### Tuning the lattice parameter a of ScN (rock salt) by varying the share of Sc replaced by Al

Goal: the share of Sc replaced by Al at which ScN (rock salt) has a lattice parameter a of 4.27 Å, within 0.02 Å. Calculations with PET-OMAD-S+D3(BJ) in UPET. Choice of setting is restricted to 0, 25, 50, 75 and 100 %.

Start at 75 %, giving 4.16 Å.

The value is below target. One run does not show which way to go, so 50 % is tried next, giving 4.26 Å. The target of 4.27 Å is met within tolerance, so the search stops here.